The search covers 10 crystals that contain cobalt. Target: a Debye temperature of 572.94 K, tolerance 10.00 K. Each candidate is calculated separately with MACE-MPA-0 in MACE.

The mean atomic mass of each candidate is already known and is listed below.

| candidate | structure | mean atomic mass (u) |
|---|---|---|
| ZnCoTe2 | P4/mmm | 94.9 |
| Co3Pd3Si2Ge | Pm | 69.4 |
| Co5IrW2 | Amm2 | 106.8 |
| CoPt3Si8 | Pmmm | 72.4 |
| CoNi2Cu2 | R3m | 60.7 |
| ZrTiCo4Si4 | C2/m | 48.7 |
| Al2CoRu | I4_1/amd | 53.5 |
| CoNi6IrSi8 | Pm | 51.7 |
| Sc5CoSb3 | P6_3/mcm | 72.1 |
| ZrHfCo4Si4 | C2/m | 61.8 |

For crystals that contain cobalt, earlier results show that those with a higher mean atomic mass mostly have a lower Debye temperature. The next candidate is chosen on this basis.

Starting with ZrHfCo4Si4, the calculated Debye temperature is 507.94 K. Since the value falls short of the target, Al2CoRu is chosen next for its lower mean atomic mass of 53.5 u. Result: 577.80 K. The target of 572.94 K is met by this crystal, and the search stops here.